# Identifying a crystal with a given mean nearest-neighbour distance among crystals that contain gold

Sequential PBE calculations in SIESTA 5.4.2 are used to identify, among 14 crystals that contain gold, a crystal with a mean nearest-neighbour distance of 2.2515 Å within 0.0300 Å. For guidance, the already known mean atomic mass of the candidates is tabulated below.

```
candidate        structure  mean atomic mass (u)
Zn3Au                Fm-3m                 98.28
CoAu2Rh               C2/m                138.95
CuAuPd3Sn             P3m1                116.41
CuAuO2                R-3m                 73.13
InNiAu2Sn2            Immm                134.15
InAuPd        half-Heusler                139.40
AuBi4               P4/nbm                206.58
Cu3Au           Cu3Au type                 96.90
ZnAu2GeS4            I-42m                 82.52
AuHg             NiAs type                198.78
InAuSn                P3m1                143.50
Rb2Zr2Au2PN3          Fmm2                 82.03
K3NaAu8               P3m1                143.00
InAu3                 Pmmn                176.43
```

For crystals that contain gold, a larger mean nearest-neighbour distance is mostly found together with a higher mean atomic mass, according to earlier results. Candidates are chosen accordingly.

The first candidate, CuAuO2, gives a mean nearest-neighbour distance of 1.9169 Å. The result is too low. Next is a crystal with a higher mean atomic mass: CuAuPd3Sn, with 116.41 u. It gives 2.7053 Å. Linear estimate: mean atomic mass of about 91.50 u. Among the remaining candidates, Cu3Au (96.90 u) is nearest and yields 2.6746 Å. The next candidate, Rb2Zr2Au2PN3, has a lower mean atomic mass of 82.03 u, chosen because the last result was too high. Its result is 2.2565 Å. This crystal meets the criterion. The search ends after four runs.